I want the biaxial strain in the (010) plane at which Co8PdRu (P2/m) has a net spin moment per atom of 1.24 μB, to within 0.01 μB. To find it, I run PBEsol calculations in VASP. Runs are only possible at -3, -2, -1 and 0 %.

I start at 0 %, which gives 1.34 μB. Starting from the extreme setting gave a value that is too high, so I move inward to -2 %. The result is 1.27 μB. The straight line through the last two runs crosses the target at about -2.9 %. I therefore calculate at -3 %, the nearest setting, which yields 1.23 μB. The result lies within the tolerance, and I end the search.

The following table gathers the runs in sequence, from the first to the last.

| strain (%) | net moment per atom (μB) |
|---|---|
| 0 | 1.34 |
| -2 | 1.27 |
| -3 | 1.23 |